### Choice of biaxial strain in the (11-20) plane for a target volume per atom in CaMgO2 (R-3m)

I ask at which biaxial strain in the (11-20) plane the volume per atom of CaMgO2 (R-3m) reaches 11.58 Å³, within 0.03 Å³, and answer it with PBEsol calculations in VASP. Calculations can be done at -2, -1, 0, +1 and +2 % and at no other settings.

At 0 % the result is 11.43 Å³.

So far the result is too low. It is known that stretching a crystal usually gives it more volume. This points me to +1 %, and that run gives 11.59 Å³.

With this value inside the tolerance, the search is complete after two runs.